**Search for the biaxial strain in the (111) plane at which Nb3Sb (Pm-3n) reaches a set density**

I want to find the biaxial strain in the (111) plane at which Nb3Sb (Pm-3n) has a density of 9.116 g/cm³, within 0.020 g/cm³. For this, I run PBEsol calculations in the unnamed code. The set of settings I can compute is fixed to -2, -1, 0, +1 and +2 %, and no other setting can be checked.

The first run, at +1 %, gives 9.163 g/cm³.

The last run left the value too high. Given that stretching a crystal usually lowers its density, the next setting should be +2 %. With it I get 9.066 g/cm³.

No available setting meets the tolerance. The target of 9.116 g/cm³ lies between the results for +1 % and +2 %, which are neighbouring settings, but neither result is close enough. The closer of the two is +1 %, at 9.163 g/cm³. A straight line between the two results reaches 9.116 g/cm³ at about +1.5 %.